Which of 11 films that contain boron has an ionisation energy of 5.29 eV, within 0.03 eV? To find out, I calculated the ionisation energy with PBEsol in GPAW 26.7.0 for one candidate after another. I took the crystal structures as relaxed with PBE and did not relax them again.

The table below lists the band gap of each candidate, taken from earlier calculations.

| candidate | crystal structure | film | band gap (eV) |
|---|---|---|---|
| BN(110) | zinc blende | 6.4 Å | 2.128 |
| B2PN(11-20) | R3m | 8.7 Å | 0.176 |
| InBPN(11-20) | R3m | 10.2 Å | 0.230 |
| GaBSb2(11-20) | R3m | 4.0 Å | 0.971 |
| InBP2(11-20) | R3m | 3.7 Å | 1.120 |
| AlBN2(010) | Cm | 4.0 Å | 1.113 |
| AlBPN(11-20) | P3m1 | 6.3 Å | 1.862 |
| BP(110) | zinc blende | 20.9 Å | 0.279 |
| Al5Ga3B2N10(11-20) | – | 8 Å, B at the surface | 2.114 |
| AlB2P3(11-20) | P3m1 | 8.5 Å | 0.418 |
| Sc3Al2BN6(11-20) | – | 9 Å, B at the surface | 0.776 |

In my earlier results for films that contain boron, those with a larger band gap mostly also have a higher ionisation energy. I used this to guide the choice, but only within films that contain boron.

For the first candidate, Al5Ga3B2N10(11-20), I obtained 5.37 eV. The result was above the target, so the next run was AlBPN(11-20), with its smaller band gap of 1.862 eV. It gave 5.28 eV. That matches the target of 5.29 eV within the tolerance, which makes this crystal the one sought. The search took two runs.